The mean nearest-neighbour distance of BaZrS3 (Pnma) is to be brought to 2.6438 Å, within 0.0008 Å, by choice of the biaxial strain in the (100) plane. Runs at several settings are calculated with PBEsol in VASP. Runs can be performed at the following settings only: 0, +1, +2 and +3 %.

First, 0 % is tried. This gives 2.6322 Å. It is known that stretching a crystal usually moves its atoms apart. With the current value too low, the search was therefore moved to +2 %, which gave 2.6434 Å. This result is accepted, as it falls within the tolerance of the target. The search required two runs.